### Search of crystals that contain lithium by band gap

Task: among 13 crystals that contain lithium, find one with a band gap of 1.285 eV, within 0.200 eV. Each candidate is calculated in turn with PBE in VASP.

For every candidate, the mean atomic mass is already available:

| candidate | structure | mean atomic mass (u) |
|---|---|---|
| Li2VSbO6 | P4/m | 28 |
| LiMo6S8 | R-3 | 56 |
| Li2LaSn | Heusler | 68 |
| LiCd | Fd-3m | 60 |
| Li2TiCu2S4 | Cm | 35 |
| Li7Au2N3 | R-3m | 40 |
| LiAsF6 | R-3 | 24 |
| Li6ZnO4 | P4_2/nmc | 16 |
| CsRbLi4Cl6 | C2/m | 38 |
| Li2PtC2 | P-3m1 | 47 |
| LiAgCl2 | P4/mmm | 46 |
| LiHf | WC type | 93 |
| Li2Al3CuO6 | C2/m | 21 |

Among crystals that contain lithium, earlier results link mean atomic mass and band gap. A higher mean atomic mass mostly means a smaller band gap. We pick candidates on that basis.

The first candidate is LiCd. Its band gap comes out as 0.000 eV. This is too low, so we need a lower mean atomic mass. LiAgCl2 has 46 u. Its result is 1.355 eV. This is the crystal we were looking for.